For InP (zinc blende), we searched for the thickness of a film with (110) faces yielding a surface energy of 0.692 J/m² within 0.001 J/m², with each run calculated at the PBEsol level in CP2K. Runs can be carried out only at 4.2, 8.4, 12.6 and 16.9 Å, with no intermediate settings.

The search starts at 16.9 Å with a result of 0.694 J/m². With the first run placed at one end of the range of settings and its result too high, all remaining candidates lie on a single side. Among them, 8.4 Å comes next, and it gives 0.682 J/m². Because the target lies between the values found at 8.4 Å and 16.9 Å, a run at 12.6 Å, between these settings, followed and gave 0.692 J/m². This agrees with the target of 0.692 J/m² within the tolerance, and the search therefore ends here.